**On the choice of share of Ag replaced by Cu for a specified density in Ag4SO (P-43m)**

We determine the share of Ag replaced by Cu for which the density of Ag4SO (P-43m) comes to 6.17 g/cm³, within 0.03 g/cm³, by a sequence of calculations with r2SCAN in the unnamed code. At settings other than 0, 25, 50, 75 and 100 %, no runs could be done.

At 100 %, the first calculation yields 5.28 g/cm³. The value from the first run is too low, and that run used the extreme setting. Accordingly, the search continues on the one remaining side with 50 %, which gives 5.88 g/cm³.

Drawing a straight line through the two most recent results gives an estimate of about 26 %. At the nearest available setting, 25 %, the value is 6.07 g/cm³. The direction was correct, the step too small. Continuing to 0 % gives 6.15 g/cm³. The deviation from the target is now within the tolerance, and the search is concluded.

The runs described above are listed below in the order in which they were carried out.

```
share replaced (%)  density (g/cm³)
100                            5.28
50                             5.88
25                             6.07
0                              6.15
```